This search covers 11 sheets that contain selenium. The goal is an ionisation energy of 6.62 eV within 0.07 eV, and candidates are calculated one after another using PBE0@PBE in GPAW 26.7.0. Structural relaxation was done separately, with rev-vdW-DF2, ahead of the calculations reported here. From earlier calculations, the band gap of each candidate is already known:

```
candidate          form  band gap (eV)
Pb2TeSe    single layer            1.8
CdPSe3         2 layers            2.8
PbSe           3 layers            2.1
GeSnSeS        2 layers            1.9
MoTeSe         2 layers            1.8
PbSeO3         2 layers            5.1
Sb2Se3     single layer            2.0
ZrSeS          4 layers            2.1
WSe2           2 layers            2.5
W2SeS3         4 layers            2.2
SnSe           2 layers            1.9
```

We rely on a trend seen earlier for sheets that contain selenium: where the band gap is larger, the ionisation energy is mostly higher as well. This helps decide which candidate comes next.

1. We start with PbSeO3. It gives 7.12 eV.
2. Too high. We move to a crystal with a smaller band gap, namely WSe2 (2.5 eV), which gives 5.59 eV.
3. To bring the value up toward the target, we try a larger band gap. CdPSe3, at 2.8 eV, gives 6.62 eV.

This crystal falls within the tolerance of the target, so the search ends with it.